This page records a search among 10 crystals that contain hafnium for an effective electron mass of 0.653 mₑ (tolerance 0.010 mₑ). Each candidate was calculated individually with PBEsol as implemented in CP2K. All calculations start from structures relaxed with PBE.

Earlier calculations provide the band gap for every candidate, as given in the following table.

```
candidate      structure  band gap (eV)
Sr3HfTi2O9        P4/mmm           1.68
HfWO5               I4mm           1.38
ZrHf3O8             Amm2           4.34
SrHfAl2O6            R32           3.67
HfPbO3              I4/m           2.31
HfSi2GeO8             Pm           1.88
ZrHfSn2Pb4O12       Amm2           1.88
BaSrHf2O6           Pmm2           3.52
HfSnS4                Pc           0.32
HfZnO3                Cm           2.42
```

The selection is guided by earlier results for crystals that contain hafnium: in these, a larger band gap mostly goes with a larger effective electron mass. Starting with BaSrHf2O6, the result is 0.460 mₑ. As the result falls short of the target, the search moves to a larger band gap. The next candidate, ZrHf3O8 (4.34 eV), yields 0.899 mₑ. Linear estimate from the last two results: a band gap of about 3.88 eV. The closest remaining candidate is SrHfAl2O6, at 3.67 eV. It gives 0.609 mₑ. No untried candidate has a band gap in the range from 3.67 eV to 4.34 eV, which is where the results so far and the guiding rule place the wanted crystal. The search therefore stops here. The nearest value obtained was 0.609 mₑ, for SrHfAl2O6.